### Searching crystals of two elements for a given volume per atom

The search covers 14 crystals of two elements. For each candidate, VASP calculates the volume per atom with PBEsol. The target is 21.7 Å³, with a tolerance of 0.5 Å³. The table below gives the known mean atomic mass of each candidate.

| candidate | structure | mean atomic mass (u) |
|---|---|---|
| CrO2 | rutile | 28.0 |
| Pd4B | Pmm2 | 87.3 |
| SnO | Cmcm | 67.4 |
| NaH | CsCl type | 12.0 |
| KCl | Cm | 37.3 |
| La2O3 | P-62m | 65.2 |
| Ti3Al | P-6m2 | 42.6 |
| MoSe | rock salt | 87.5 |
| CuSn3 | I4/mmm | 104.9 |
| GeSe | rock salt | 75.8 |
| MgO | wurtzite | 20.2 |
| BiS2 | P-1 | 91.0 |
| SnO | Cmce | 67.4 |
| BiSe | CsCl type | 144.0 |

Earlier results for crystals of two elements show that those with a higher mean atomic mass mostly have a larger volume per atom. This guides the choice of candidates.

The search begins with BiS2, which gives a volume per atom of 23.7 Å³.

The target is lower than this result. The next choice is GeSe, whose mean atomic mass is lower, at 75.8 u. It gives 21.5 Å³.

This is the crystal the search was looking for. It was found after two runs.